Adjustment of share of Al replaced by Ga to reach a specified Poisson's ratio for Al3InO6 (R3)

This search addresses the share of Al replaced by Ga at which Al3InO6 (R3) attains a Poisson's ratio of 0.2682 (tolerance 0.0020), using the unnamed plane-wave code at the r2SCAN level. No settings other than 0, 33.3, 66.7 and 100 % were available for the calculations.

A value of 0.3066 results from the initial calculation at 66.7 %. A value above the target is obtained, so a second point is required to establish the trend. At 0 %, 0.2677 results. The tolerance is therefore satisfied, and the search was completed after two runs.